### The biaxial strain in the (100) plane required for a given strain normal to the plane of BaSrHfTiO6 (Pmmm)

This entry determines the biaxial strain in the (100) plane at which BaSrHfTiO6 (Pmmm) attains a strain normal to the plane of -0.54 %, within a tolerance of 0.10 %. The calculations use PET-OMAD-S and were run in UPET. It should be understood that results can be obtained solely at -2, -1, +1 and +2 %.

Starting at -1 %, one obtains 0.55 %. At this stage the result is too high. It is known that a crystal that is stretched in a plane usually gets thinner across it, and the search therefore moves to +2 %, where the value is -1.02 %. Drawing a straight line through the two most recent results, one expects the target at roughly +1.1 %. At +1 %, the nearest setting to this, the value is -0.53 %. This value lies within the tolerance, so no further runs are needed.